# Mercury-doped crystals: search for a crystal with the required substitution energy

This record covers a search among 13 mercury-doped crystals for a substitution energy of 0.624 eV within 0.090 eV. The substitution energy of each candidate was calculated individually, using PBEsol in VASP 6.6.1. Previously calculated changes in volume per atom of the candidates are listed below.

```
candidate	crystal structure	defect	change in volume (%)
NaLaO2	R-3m	Hg-doped, cell of 28 atoms	1.331
ScIn3N4	Pm-3m	Hg-doped, cell of 32 atoms	1.348
AlGa3SbAs3	Amm2	Hg-doped, cell of 32 atoms	0.900
Ga2SbAs	R3m	Hg-doped, cell of 28 atoms	0.902
LuCu2O4	I4_1/a	Hg-doped, cell of 28 atoms	3.402
ZnBeSi2As4	I-4	Hg-doped, cell of 32 atoms	1.468
ZnCd3Se4	P-43m	Hg-doped, cell of 32 atoms	1.601
GaSb	zinc blende	Hg-doped, cell of 32 atoms	0.350
Hf2GaSb3	P-4m2	Hg-doped, cell of 24 atoms	1.365
Cd4Te3Se	R3m	Hg-doped, cell of 32 atoms	0.181
InAg6Sn	P4/mmm	Hg-doped, cell of 32 atoms	-0.051
Sc3InN4	I4/mmm	Hg-doped, cell of 32 atoms	0.596
Al6GaSbP6	R3m	Hg-doped, cell of 42 atoms	0.352
```

Previous results for mercury-doped crystals had shown that a larger change in volume per atom was mostly accompanied by a higher substitution energy, and the next pick was based on this.

Hg-doped Hf2GaSb3 was calculated first. Its substitution energy came out at 0.852 eV. The value was above the target. Hg-doped NaLaO2 followed, with a smaller change in volume per atom of 1.331 %, and yielded 2.884 eV. Hg-doped NaLaO2 did not follow the rule of thumb: its result moved away from the target. The change in volume per atom alone was therefore not decisive, and further candidates were calculated. Since the value exceeded the target, Hg-doped Cd4Te3Se was chosen for its smaller change in volume per atom of 0.181 %. The result was 0.657 eV. This crystal matched the requirement, and the search ended after three runs.